# In search of the right biaxial strain in its plane: the film height of WTe2 (single layer)

Using SevenNet-0 in SevenNet, I looked for the biaxial strain in its plane at which the film height of WTe2 (single layer) equals 3.640 Å to within 0.004 Å. I could only run the calculations at -1.5, -0.75, 0, +0.75 and +1.5 %, so the answer has to come from those settings.

My first run, at -0.75 %, gives 3.658 Å.

Too high, but a single run does not show which way the value moves. A second run at 0 % gives 3.638 Å.

Since this is within the tolerance, there was no need for another run.

Between the runs, an interpolation puts the exact value of 3.640 Å at roughly -0.075 %.